This search targets a Debye temperature of 747.2 K (within 30.0 K) for TiB2 (P6/mmm), varying the share of Ti replaced by Hf. All runs use PET-OMAD-S in UPET. Runs can be performed at 0, 33.3, 66.7 and 100 %, but not at any intermediate setting.

Starting at 33.3 %, we obtain 894.8 K. The value is above the target. A second run at 0 % is needed to find the direction, and gives 1180.5 K.

The last step went the wrong way, so we try 100 %, on the other side, which gives 654.6 K. The target lies between the results at 33.3 % and 100 %, so we try 66.7 % in between, which gives 751.1 K. This lies within the tolerance, which completes the search.